The share of In replaced by Al at which the volume per atom of In2O3 (R-3c) reaches 8.165 Å³, within 0.200 Å³, is sought by calculations with LDA in CP2K 2026.2. Calculations are available for 0, 25, 50, 75 and 100 % only.

Starting at 75 %, a value of 9.239 Å³ is obtained. Too high a value is obtained, so a second run is made at 25 % to establish the direction. The result is 11.340 Å³. The change moved the value away from the target. A run on the other side, at 100 %, gives 8.305 Å³. With this, the tolerance is satisfied. In total, three runs were made.